## Tuning the uniaxial stress of Al2Ga2AsP3 (Amm2) by strain along [010] under uniaxial stress

Target: a uniaxial stress of 1.44 GPa for Al2Ga2AsP3 (Amm2), within 0.30 GPa. Calculations with PBE in VASP search over strain along [010] under uniaxial stress. The search is limited to runs at -2.4, -1.2, +1.2 and +2.4 %.

The first run, at -2.4 %, gives -3.09 GPa.

The value so far is too low. Since more stretching needs more tensile stress, the next run uses -1.2 %, which gives -1.51 GPa.

The last two runs, joined by a straight line, point to about +1.0 %. +1.2 % is the closest available and gives 1.43 GPa.

The result lies within tolerance, and the search is complete after three runs.